Here we search 12 crystals that contain strontium for a volume per atom of 12.7 Å³, to within 0.7 Å³. Each candidate is calculated in turn with PET-OMat-S, using UPET.

Already known for all candidates is the mean atomic mass, listed below.

| candidate | mean atomic mass (u) |
|---|---|
| Rb5Sr2Bi3 (I4/mmm) | 122.95 |
| Sr3As4 (Fdd2) | 80.36 |
| SrVN2 (P2_1/c) | 41.64 |
| Sr2CaReS6 (I4/m) | 59.39 |
| SrCaZr2O6 (P4/mmm) | 40.61 |
| SrCoSeO2 (P4/mmm) | 51.50 |
| Sr2GaBiO6 (Fm-3m) | 54.99 |
| SrTiO3 (Imma) | 36.70 |
| Sr2MnWO6 (Fm-3m) | 51.00 |
| SrNi2As2 (I4/mmm) | 70.97 |
| SrHfO3 (cubic perovskite) | 62.82 |
| SrLiTiH6 (F-43m) | 16.50 |

In earlier results for crystals that contain strontium, a larger volume per atom mostly came with a higher mean atomic mass, so the mean atomic mass serves as a guide.

1. The first candidate is Rb5Sr2Bi3, with a volume per atom of 49.4 Å³.
2. Above target. Next is SrTiO3, chosen for its lower mean atomic mass (36.70 u), and it gives 12.2 Å³.

This crystal fits the target, and the search ends here.